Search among crystals that contain lanthanum for a set band gap

Target: a band gap of 4.8 eV, within 0.2 eV, for one of 13 crystals that contain lanthanum. Calculations are done one at a time with r2SCAN in GPAW. Relaxation of the structures was done separately, with PBE, before the runs listed here. Known mean atomic masses of the candidates:

| candidate | structure | mean atomic mass (u) |
|---|---|---|
| LaRu2As2 | I4/mmm | 98.2 |
| La3NbO7 | Cmcm | 56.5 |
| La2ScAlO6 | P4/mmm | 44.6 |
| LaYAl2O6 | Imm2 | 37.8 |
| LaTaO4 | P-4m2 | 64.0 |
| LaAu2Si2 | I4/mmm | 117.8 |
| La3Ga | Cu3Au type | 121.6 |
| LaCeTa2Te2 | P4mm | 149.4 |
| LaLuO3 | P3m1 | 72.4 |
| LaIrSi3 | I4mm | 83.1 |
| LaAlO3 | cubic perovskite | 42.8 |
| LaH2Cl | P6/mmm | 44.1 |
| LaPd2As2 | I4/mmm | 100.3 |

Among crystals that contain lanthanum, a higher mean atomic mass mostly goes with a smaller band gap, according to earlier results. The choice follows this.

Starting with LaH2Cl, the band gap comes out at 2.1 eV. To bring the value up, LaYAl2O6 is chosen (mean atomic mass 37.8 u, lower). Result: 4.7 eV. It meets the target of 4.8 eV. This is the crystal sought.